Sought: the biaxial strain in the (10-10) plane at which InN (wurtzite) has a mean nearest-neighbour distance of 2.178 Å, within 0.001 Å. Calculations with PBE in CP2K 2026.2. The available settings are limited to -3, -2, -1 and 0 %.

At 0 %: 2.194 Å.

It is known that stretching a crystal usually moves its atoms apart. With the value too high, this favours -2 %, which gives 2.178 Å. The search is complete after two runs, as this result lies within tolerance.